Screening crystals of space group I4/mmm for a target longitudinal speed of sound

This workflow searches 10 crystals of space group I4/mmm for one whose longitudinal speed of sound equals 3.6 km/s to within 0.1 km/s, calculating candidates one after another with MACE-MPA-0+D3(BJ) in MACE. Each candidate's volume per atom has been calculated before, and the table below summarizes these results.

\begin{tabular}{lr}
\hline
candidate & volume per atom (Å³) \\
\hline
Li2PtH4 & 9.239 \\
BaLi2Ta2O7 & 12.305 \\
Ba3Pb2O7 & 17.231 \\
C & 5.932 \\
Ba5CaSb2N2 & 30.764 \\
Y7ScIn4N12 & 13.707 \\
Cs2Pb2BrCl5 & 37.570 \\
YBiSbBrO4 & 16.579 \\
Mg3Zn2Se5 & 19.345 \\
Ge & 24.371 \\
\hline
\end{tabular}

For crystals of space group I4/mmm, a larger volume per atom has mostly been found together with a lower longitudinal speed of sound in earlier results. The search uses this to decide which candidate to calculate next.

For Mg3Zn2Se5, the first crystal calculated, the longitudinal speed of sound is 5.1 km/s. This is too high, so the next candidate should have a larger volume per atom. The choice is Ge, whose volume per atom is 24.371 Å³, and it gives 4.3 km/s. From the last two points, a linear estimate suggests a volume per atom of roughly 28.769 Å³. The candidate nearest to this is Ba5CaSb2N2, with 30.764 Å³, and its result is 3.6 km/s. With this value the crystal meets the requirement, and no further candidates need to be calculated.